For SiGe (Imm2), we look for the biaxial strain in the (001) plane that gives a maximum zone-centre phonon frequency without LO shift of 447 cm⁻¹, to within 2 cm⁻¹. Each run is a PBE calculation in GPAW. The choice is restricted to -2, -1, 0, +1 and +2 %, since these are the only settings at which a run can be made.

The search opens with a run at 0 %, which gives 466 cm⁻¹. Too high, then. One point says nothing about direction, so we add a run at +1 % and obtain 456 cm⁻¹. A straight line through the last two runs reaches the target at about +1.9 %. The nearest setting available is +2 %, which gives 446 cm⁻¹. That is close enough to the target of 447 cm⁻¹, so we stop.